### Finding the strain along [001] under uniaxial stress at which W2Mo2SeS7 (Cm) reaches a target volume per atom

The question: at which strain along [001] under uniaxial stress does the volume per atom of W2Mo2SeS7 (Cm) reach 18.29 Å³, within 0.01 Å³? We answer it with MACE-MPA-0+D3(BJ) calculations in MACE 0.3.16. The setting is limited to a fixed set. It can take -1, -0.5, 0, +0.5 and +1 %, and nothing in between.

We start at 0 %. The result is 18.23 Å³.

The current result is too low. We know that stretching a crystal usually gives it more volume. So we move to +0.5 %. The result there is 18.29 Å³. That is close enough to 18.29 Å³. We stop here.